Locating the shear strain between [001] and [110] at which ZnS (zinc blende) reached the desired phonon-limited hole mobility at 300 K

The question was at which shear strain between [001] and [110] the phonon-limited hole mobility at 300 K of ZnS (zinc blende) would reach 72.9 cm²/(V s), within 1.0 cm²/(V s). Calculations with PBEsol in Quantum ESPRESSO 7.5 were used to answer it. For the mobility, the bands were fitted to HSE06 in VASP, and the electron–phonon couplings come from a GGA in Quantum ESPRESSO. Calculations could be performed at 0, +2.25, +4.5 and +6.75 %, and at these settings alone.

The value obtained in the first run, at 0 %, was 47.4 cm²/(V s).

A value that was too low came from the first run, which had used the outermost setting. This left settings on a single side, and the run with +4.5 % that came next gave 73.1 cm²/(V s).

With this value inside the tolerance, the search was complete after two runs.